I looked for the biaxial strain in the (001) plane that brings the density of Ga2InSbAs2 (Imm2) to 5.615 g/cm³, within 0.010 g/cm³, using r2SCAN in the unnamed plane-wave code and trying one setting after another. I should add that I can only run the calculations at -2, -1, 0, +1 and +2 % and at nothing in between.

At 0 %, the first calculation came out at 5.487 g/cm³. Since the value was too low and stretching a crystal usually lowers its density, the sensible next step was −1 %. It gave 5.548 g/cm³. The last two runs, joined by a straight line, point to about −2.1 %. I ran the nearest setting available, −2 %, which came out at 5.611 g/cm³. Since this lies within the tolerance, the search was complete after three runs.